A search among crystals of space group P6/mmm for a given formation energy

Which of 11 crystals of space group P6/mmm has a formation energy of 0.178 eV/atom, within 0.020 eV/atom? The formation energy is calculated for one candidate at a time, with PBE in VASP.

Earlier calculations report the mean nearest-neighbour distance for all candidates. The values are collected in the following table.

```
candidate  mean nearest-neighbour distance (Å)
LuCo3P2                                  2.374
TaFe6Si6                                 2.409
ZrCo3P2                                  2.356
YZn4Au                                   2.702
MgCo6Ge6                                 2.447
ZrIr3B2                                  2.349
KAu5                                     2.910
Co6MoSi6                                 2.363
BaAl9Fe2                                 2.537
CaCu5                                    2.584
KFe2Hg9                                  2.915
```

Among crystals of space group P6/mmm, a larger mean nearest-neighbour distance mostly goes with a higher formation energy. This follows from earlier results and guides the search. Co6MoSi6 is the first candidate. It gives -0.472 eV/atom. This is too low, so the next candidate has a larger mean nearest-neighbour distance: KAu5, with 2.910 Å. It gives -0.234 eV/atom. The result is below the target. The next choice is KFe2Hg9, with a larger mean nearest-neighbour distance of 2.915 Å. It gives 0.184 eV/atom. This is the crystal we were looking for. No more candidates are needed.